Using the unnamed code with r2SCAN, we search for the isotropic strain at which the energy above the undeformed crystal of Pd (fcc) equals 79 meV/atom, allowing 4 meV/atom. Runs can be performed at -3, -2.5, -2, -1.5, -1 and −0.5 %, but not at any intermediate setting.

A first run at −2.5 % gives 54 meV/atom.

The value we have is too low, and the energy rises as the crystal is deformed further. This places the next run at −3 %, which returns 80 meV/atom. That result meets the target of 79 meV/atom within the tolerance, and we stop after two runs.